A sequence of runs with PET-OMat-S in UPET is carried out to identify the strain along [001] under uniaxial stress at which the volume per atom of PdPtSi2 (P2_1/m) equals 15.252 Å³ within 0.010 Å³. The settings considered here are restricted to -1.2, 0, +1.2 and +2.4 %.

An initial run is made at 0 % and results in 15.214 Å³. It is known that stretching a crystal usually gives it more volume. With the current value too low, the calculation was therefore repeated at +1.2 %, which yielded 15.281 Å³. The search therefore ends without a suitable setting. Although 15.252 Å³ is bracketed by the results for 0 % and +1.2 %, neither is close enough. +1.2 % comes nearest, giving 15.281 Å³. By linear interpolation, the target would be reached at about +0.7 %.